Step by step: setting the mean nearest-neighbour distance of Ti2Nb3Mo3 (Pmm2) with the biaxial strain in the (010) plane

We look for the biaxial strain in the (010) plane at which Ti2Nb3Mo3 (Pmm2) has a mean nearest-neighbour distance of 2.7620 Å. A result within 0.0060 Å of this counts as a match. All runs use PBE in VASP. The settings available to us are limited to -1.2, 0, +1.2 and +2.4 %, so the search has to stay within these values.

As a starting point we choose 0 %, and the calculation gives 2.7422 Å. The value so far is too low. We know that stretching a crystal usually moves its atoms apart, so the next setting should lie on the side this points to. We try +2.4 %, which gives 2.7752 Å. If we draw a straight line through the last two results, it meets the target at roughly +1.4 %. We take the closest available setting, +1.2 %, and get 2.7732 Å. Here no available setting gives the target. The neighbouring settings 0 % and +1.2 % give results on either side of 2.7620 Å, yet both fall outside the tolerance. The nearest result comes from +1.2 %, which gives 2.7732 Å. If we draw a straight line between the two results, it meets the target at about +0.8 %.

It helps to see all the runs side by side, so they are summarized below in the order in which they were done.

```json
[
  {"strain (%)": 0, "mean nearest-neighbour distance (Å)": 2.7422},
  {"strain (%)": 2.4, "mean nearest-neighbour distance (Å)": 2.7752},
  {"strain (%)": 1.2, "mean nearest-neighbour distance (Å)": 2.7732}
]
```